The question here is at which strain along [100] under uniaxial stress the minimum direct gap of ZrHfO4 (Cmmm) reaches 5.523 eV, to within 0.009 eV. We answer it with HSE06@PBE calculations in GPAW 26.7.0. Keep in mind that a different method, PBEsol, was used to relax the crystal structures before these calculations were done. Only a fixed set of settings is available for the runs, namely 0, +1, +2 and +3 %.

The first run, at +3 %, gives 5.470 eV. With the starting setting at one extreme and its result too low, the remaining options all lay in one direction. Following that direction, +2 % was run next and gave 5.528 eV. This meets the target within the tolerance, and the search stops here. All together, two runs were made. If we interpolate between the runs, the setting for exactly 5.523 eV comes out at about +2.09 %.